At which biaxial strain in the (100) plane does the volume per atom of RhRu2 (Cmcm) reach 13.02 Å³, within 0.02 Å³? We answer this with PBEsol calculations in VASP 6.6.1. The calculations can be set up for the following settings and no others: -3, -2, -1 and 0 %.

At −3 %, the first calculation yields 12.87 Å³.

So far the result is too low. We know that stretching a crystal usually gives it more volume. This points to −2 % as the next setting, which gives 13.01 Å³.

The value is close enough to the target, so the search ends after two runs.